For AlB2N3 (Cmc2_1), the question is which pressure gives a change in volume per atom of -5.1 %, within 0.2 %. Calculations with PBE, run in GPAW, are used to answer it. The runs were limited to 4, 8, 12 and 16 GPa, and any answer has to be chosen from among these settings.

We begin at 4 GPa, where the calculation gives -1.4 %. The search began at one boundary of the settings, where the value proved too high. Moving to the only side left, it tries 8 GPa and finds -2.7 %. From the last two runs, a linear estimate places the target at roughly 15.4 GPa. The next run is at 16 GPa, the closest available setting, and yields -5.1 %. That result is close enough to the target of -5.1 %, and no further runs are needed.